Which share of Si replaced by Ge gives Si (diamond) a transverse speed of sound of 3.21 km/s, to within 0.08 km/s? This is determined by calculations with PBEsol in the unnamed code. No settings other than 0, 25, 50, 87.5 and 100 % can be run.

Starting at 0 % gives 5.14 km/s.

Because the first run sat at the edge of the range and its value was too high, the search can only move in one direction. 25 % is next and yields 4.33 km/s.

A straight line through the last two runs reaches the target at about 60 %. The nearest available setting is 50 %, which gives 3.81 km/s.

The last two results, joined by a straight line, reach the target at about 79 %. At 87.5 %, the nearest available setting, the result is 3.20 km/s.

This matches the target within tolerance. Four runs in total.